Sr2CrAgO4 (P4/mmm) and biaxial strain in the (001) plane: a step-by-step search for a wanted volume per atom

The task is to find the biaxial strain in the (001) plane at which Sr2CrAgO4 (P4/mmm) has a volume per atom of 14.5 Å³, give or take 0.1 Å³. We use PBEsol in VASP and try one setting after another. Only -1.2, 0, +1.2 and +2.4 % are available as settings for the runs, and any answer must be chosen from among them.

We begin with a first run at 0 %, which gives 14.0 Å³. Since the result so far is too low and since stretching a crystal usually gives it more volume, the sensible next step is +2.4 %. Running it gives 14.5 Å³. This is close enough to 14.5 Å³ to count as a match, so no further runs are needed. In total we made two runs.